# Crystals of space group R3m: selection by band gap

Search across 9 crystals of space group R3m. Target band gap: 0.389 eV ± 0.060 eV. Each candidate is run with PBE+D3(BJ) in VASP. Before this step, each structure was relaxed with PBEsol. Available beforehand: mean atomic mass for every candidate.

```
candidate  mean atomic mass (u)
ZnGeAs2                   71.96
Ge2SiN4                   32.77
GaAlSb2                   85.06
ZnSnSbAs                  95.19
GaInCdO4                  51.56
Ga2PN                     46.11
Zn5TeS4                   58.27
Zn2SeS                    60.45
Cd5TeSeS3                 86.48
```

Earlier results for crystals of space group R3m show that a higher mean atomic mass mostly comes with a smaller band gap. This guides the choice of candidate.

1. Starting point ZnSnSbAs, result 0.000 eV.
2. This lies below the target. A crystal with a lower mean atomic mass is tried next: GaAlSb2, at 85.06 u. The result is 0.352 eV.

The result is close enough to 0.389 eV, so this crystal is the one. Search finished.